**Finding a crystal with a given Debye temperature among crystals that contain bismuth**

The question is which of 13 crystals that contain bismuth has a Debye temperature of 403.9 K, within 10.0 K. It is answered by calculating the Debye temperature of the candidates one by one, with PBEsol in VASP.

Each candidate has a known mean atomic mass, and these values are listed in the following table.

\begin{tabular}{lr}
\hline
candidate & mean atomic mass (u) \\
\hline
RbBiO3 (cubic perovskite) & 68 \\
InCdBiTe (R3m) & 141 \\
ScAg2BiS4 (P2/m) & 75 \\
Rb2BiAsO6 (Fm-3m) & 55 \\
Tl2BiSbSe4 (C2/m) & 132 \\
NaBiO3 (R3c) & 56 \\
CaMg2BiN (P4/mmm) & 62 \\
LuBi2BrO4 (P4/mmm) & 92 \\
SrAl2Bi2 (P6\_3/mmc) & 112 \\
AlGaBiP (Pmm2) & 84 \\
KMgBi (P4/nmm) & 91 \\
Mg3Bi (Cu3Au type) & 70 \\
PtBi (CsCl type) & 202 \\
\hline
\end{tabular}

For crystals that contain bismuth, the mean atomic mass and the Debye temperature have mostly moved in opposite directions in earlier results: a higher mean atomic mass went with a lower Debye temperature. The next candidate is chosen on this basis.

A value of 480.2 K is obtained for Rb2BiAsO6, the first candidate.

The result lies above the target. For this reason AlGaBiP is taken next, as its mean atomic mass is higher (84 u). A value of 261.6 K is obtained.

A lower mean atomic mass should bring the value up, so NaBiO3 is chosen, with 56 u. Its result is 399.5 K.

This result lies within the tolerance, and the search among the crystals is stopped here after three runs.